This section looks for the biaxial strain in the (10-10) plane that gives Si4SnC5 (R3m) an in-plane stress of 7.1 GPa, within 0.7 GPa. All runs use PBEsol in VASP. Calculations are available only at -1.5, -0.75, +0.75 and +1.5 %.

A first calculation at -0.75 % yields -3.7 GPa. A result that is too low calls for a change of setting. The change is chosen because more stretching needs more tensile stress. +0.75 % is taken next. It yields 3.5 GPa. A linear estimate from the last two runs puts the target near +1.50 %. The closest setting that can be used is +1.5 %. The run there gives 6.9 GPa. This is within the tolerance. The search ends here.